We want the band gap of Ti3GeO8 (P312) to come to 3.560 eV, within 0.005 eV, by changing the strain along [0001] under uniaxial stress. Calculations with PBEsol in the unnamed code show when it does. The choice is limited to -4.5, -3, -1.5 and 0 %, the only settings at which runs can be made.

We start at -4.5 % and get 3.658 eV.

The first result, taken at an end of the range, was too high. That leaves settings on one side only, so we go on with -3 %, which yields 3.639 eV.

We need to go further in the same direction. At -1.5 %, the result is 3.606 eV.

A linear estimate from the last two runs points to about +0.6 %, so we run at 0 %, the closest setting, and get 3.563 eV.

That is close enough to 3.560 eV, so we stop.